### Search among crystals that contain hafnium by elastic constant C12

Which of 12 crystals that contain hafnium has an elastic constant C12 of 186 GPa, within 3 GPa? The elastic constant C12 is calculated for one candidate at a time with PET-OMat-S in UPET.

Known values of mean nearest-neighbour distance, from earlier calculations, are collected in the table below for all candidates.

```
candidate,mean nearest-neighbour distance (Å)
HfCu3 (P6_3/mmc),2.6450
Zr3HfNb2N6 (P3m1),2.2566
ZrHfTaN3 (P3m1),2.2364
Hf7V (P-6m2),3.0114
Hf4TiWSi2O16 (P-4m2),1.8224
ZrHfNi6 (P-6m2),2.5289
HfMoCN (R3m),2.2038
HfCo3C (Pm-3m),2.0734
HfNbCrN3 (I4mm),2.0929
HfTiAl3C4 (P-6m2),2.0753
HfTiV2C2N2 (P4/mmm),2.0777
HfV2 (cubic Laves),2.7332
```

Among crystals that contain hafnium, a larger mean nearest-neighbour distance has mostly gone with a lower elastic constant C12 in earlier results, and the search uses this as a guide.

The search begins with HfV2, which gives 113 GPa. With the value below the target, ZrHfTaN3 is tried next for its smaller mean nearest-neighbour distance of 2.2364 Å. The result is 174 GPa. Linear estimate from the last two results: a mean nearest-neighbour distance of about 2.1387 Å. Nearest among those left is HfNbCrN3 with 2.0929 Å. Its result is 186 GPa. The target of 186 GPa is met within the tolerance by this crystal, and no further candidates are needed.